### Finding the strain along [010] under uniaxial stress for a target volume per atom in Nb2VNi (Ama2)

At which strain along [010] under uniaxial stress does the volume per atom of Nb2VNi (Ama2) come to 14.69 Å³, within 0.01 Å³? This is answered with calculations in the unnamed code, using PBEsol. Calculations are available only at -1.6, -0.8, 0, +0.8 and +1.6 %.

We begin with a run at +1.6 %. This gives 14.81 Å³. The current value is too high. From physics, stretching a crystal usually gives it more volume. The search therefore moves to +0.8 %. This run gives 14.77 Å³.

The last two runs define a straight line. That line meets the target at about -0.80 %. The next run is at the nearest available setting, -0.8 %, and gives 14.69 Å³. The result falls inside the tolerance. The search is complete.